We seek the thickness of a film with (110) faces that brings the ionisation energy of AlP (zinc blende) to 6.30 eV. The tolerance is 0.02 eV. Calculations use r2SCAN in VASP. Calculations are available only at 3.9, 7.7, 11.6 and 15.5 Å.

We start at 11.6 Å. This gives 5.97 eV. Too low so far. With one run, the way is unclear. We test 3.9 Å, which gives 6.29 eV. This value is close enough to 6.30 eV. The search is complete after two runs.